# Search across crystals of three elements for a given band gap

The aim is to find, among 8 crystals of three elements, one with a band gap of 1.142 eV within 0.100 eV. Candidates are calculated one by one using HSE06 in VASP 6.6.1. Before these calculations, all structures had been relaxed with r2SCAN+rVV10.

The candidates, with their known values of mean atomic mass, are as follows.

| candidate | structure | mean atomic mass (u) |
|---|---|---|
| TlGeTe3 | P-31m | 132 |
| Sc2Ge2Te5 | P-3m1 | 97 |
| Ge4TeSe3 | P2_1/m | 82 |
| Ga5BN6 | P-62m | 37 |
| Cd2TeSe | P4/nmm | 108 |
| Ge3SnO6 | R3 | 43 |
| SnPbO2 | Pma2 | 89 |
| GeBi4Te7 | P-3m1 | 150 |

For crystals of three elements, earlier calculations indicate that a smaller band gap mostly accompanies a higher mean atomic mass. The candidates are ranked accordingly.

For the first candidate, GeBi4Te7, the result is 0.911 eV. Since the value is too low, TlGeTe3 is tried next because of its lower mean atomic mass of 132 u. Its result is 0.000 eV. The rule of thumb fails for TlGeTe3, whose result lies further from the target. The mean atomic mass alone does not decide the outcome, and the search carries on. Since the value is too low, Sc2Ge2Te5 is tried next because of its lower mean atomic mass of 97 u. Its result is 1.110 eV. The value is close enough to 1.142 eV, so this is the crystal required.